# Which biaxial strain in the (001) plane gives CaCu2O2 (I4_1/amd) the band gap we want

Using PBE+D3(BJ) in VASP, we look for the biaxial strain in the (001) plane at which CaCu2O2 (I4_1/amd) reaches a band gap of 1.508 eV, allowing 0.010 eV either way. Before these calculations, all structures were relaxed with PBE. The available settings are -2, -1, 0, +1 and +2 %, and no others can be run.

The first result, at 0 %, is 1.570 eV. That is too high, and from one run we cannot tell which way to go, so the second run is at +2 %. It gives 1.703 eV. The last two runs, joined by a straight line, point to about -0.9 %. So we take -1 %, the closest available setting, which gives 1.510 eV. This is close enough to the target of 1.508 eV, which ends the search after three runs.